Selection by bulk modulus from crystals that contain tin

This section searches 14 crystals that contain tin for a bulk modulus of 133.89 GPa ± 6.00 GPa. Calculations use r2SCAN+rVV10 in the unnamed code, one candidate at a time. The formation energy of each candidate is known from earlier calculations:

```
candidate    structure  formation energy (eV/atom)
Yb3SnO           Pm-3m                     -1.8375
SnPb2I6          P-3m1                     -0.9371
SnPb3Se4          C2/m                     -0.4389
MgZnSn2O6           R3                     -2.0854
LuSc3Au4Sn4      P-43m                     -0.8734
Sn3I5Br           P3m1                     -0.8258
Si3Ge2SnC6       P-62m                      0.6637
NbSnS4           P-3m1                     -0.8926
HfAl2SnO6       P4/mmm                     -2.7336
Lu3ScAu4Sn4      P-43m                     -0.8887
SnPb3Te4         Pm-3m                     -0.4351
TiSnPb2O6         P4mm                     -2.1300
GeSnPb6Se8          Cm                     -0.4070
SiSnS4           P-4m2                     -0.5761
```

Trend used for selection, valid for crystals that contain tin: a higher formation energy usually goes with a lower bulk modulus, according to earlier results.

The first candidate is Sn3I5Br. Its bulk modulus is 15.34 GPa. The result falls short of the target. The next choice, HfAl2SnO6, has a lower formation energy of -2.7336 eV/atom and gives 219.30 GPa. Fitting a straight line to the last two points gives a formation energy of about -1.9347 eV/atom. Yb3SnO, at -1.8375 eV/atom, is the nearest match left. It yields 73.24 GPa. Linear estimate from the last two results: formation energy ≈ -2.2096 eV/atom. Nearest remaining candidate: TiSnPb2O6 (-2.1300 eV/atom), result 135.72 GPa. This crystal is the one that was looked for.